**Tuning the minimum direct gap of GaIn3Se2S2 (P3m1) through the pressure**

The pressure is varied until the minimum direct gap of GaIn3Se2S2 (P3m1) lies within 0.01 eV of 0.50 eV. The minimum direct gap is obtained with PBEsol+D3(BJ)+SOC in GPAW 26.7.0. All crystal structures had previously been relaxed using PBE+D3(BJ). Only the settings 0, 1.5, 3 and 6 GPa are available for calculation.

The search starts at 0 GPa, which gives 0.47 eV. At the starting setting, which lies at one end of the range, the value came out too low. All remaining candidates lie on one side of this setting. Of these, 1.5 GPa was run next. Its result is 0.50 eV. This is within the tolerance. The search is complete.